Among 9 crystals of space group R3c, one is sought whose shear modulus lies within 3.0 GPa of 66.5 GPa. Each candidate is calculated in turn with MACE-MPA-0 in MACE.

The mean nearest-neighbour distance of each candidate is known from earlier calculations and is listed below.

\begin{tabular}{lr}
\hline
candidate & mean nearest-neighbour distance (Å) \\
\hline
HfCoO3 & 2.0617 \\
VInO3 & 2.0545 \\
TiAlO3 & 1.9026 \\
ScInO3 & 2.0953 \\
AlBiSe3 & 2.6465 \\
ScAlO3 & 1.9281 \\
ScGaO3 & 1.9761 \\
Ag3PO3 & 1.9385 \\
CdSnO3 & 2.1057 \\
\hline
\end{tabular}

Within crystals of space group R3c, the mean nearest-neighbour distance and the shear modulus have so far tended to move in opposite directions, those with a larger mean nearest-neighbour distance mostly having a lower shear modulus. This informs the selection.

Candidate 1: ScInO3. Result: 71.4 GPa. Too high. Moving to a larger mean nearest-neighbour distance, the search takes CdSnO3, whose mean nearest-neighbour distance is 2.1057 Å, and obtains 66.9 GPa. This crystal is therefore the one sought, and no further candidates are examined.